Let's find, for Mo2N (I4_1/amd), the pressure at which the density is 9.50 g/cm³, allowing 0.01 g/cm³ either way. The calculations are done with r2SCAN in the unnamed code. Before guessing, remember that the setting can only be -2, -1, 0, 3, 7, 15, 30, 50, 75 and 100 GPa, because those are the runs we are able to do.

First we try 50 GPa, which gives 10.76 g/cm³.

With the value too high, and given that pressure raises the density, the next setting to try is 15 GPa. It gives 9.95 g/cm³.

If the change were linear, the target would be at about −4.4 GPa. Nearest to that is −2 GPa, and the run there gives 9.47 g/cm³.

Put a straight line through the last two results and it crosses the target around −0.9 GPa. The closest setting on offer is −1 GPa, which gives 9.50 g/cm³.

That is within the tolerance, so we stop.